Among 11 crystals that contain selenium, a band gap of 1.5 eV (tolerance 0.1 eV) is sought. Each candidate is calculated in turn with PBEsol+D3(BJ) using GPAW 26.7.0. The crystal structures had been relaxed beforehand with r2SCAN.

The table below lists the mean atomic mass already known for each candidate.

```
candidate	mean atomic mass (u)
Li2MgGeSe4 (I-42m)	53.3
Hg6Te2Se3S (P3m1)	144.0
Zn2SeS (Pmn2_1)	60.4
AlAgSe2 (P-4m2)	73.2
ZnSe (zinc blende)	72.2
Cd5HgSeS5 (P31m)	83.5
Zn6Te2Se3S (P3m1)	76.4
Be2TeSe (I-42d)	56.1
MgCdSe2 (P3m1)	73.7
CdCu2SiSe4 (I-42m)	72.9
Ga2CuAgSe4 (I-42m)	78.3
```

The choice follows a trend seen in earlier results for crystals that contain selenium: where the mean atomic mass is higher, the band gap is mostly smaller.

1. Run 1 is Cd5HgSeS5. Its band gap is 0.6 eV.
2. This is too low, so the next candidate has a lower mean atomic mass: Be2TeSe, with 56.1 u. It gives 3.6 eV.
3. The straight line through the last two results reaches the target at a mean atomic mass of about 75.3 u, and Zn6Te2Se3S (76.4 u) is closest among those left. It gives 0.3 eV.
4. Linear estimate: mean atomic mass about 69.0 u. Nearest remaining candidate: ZnSe, at 72.2 u. Result: 1.2 eV.
5. To bring the value up, Zn2SeS is taken next, with a lower mean atomic mass of 60.4 u. It gives 1.5 eV.

With 1.5 eV, Zn2SeS meets the target after five runs.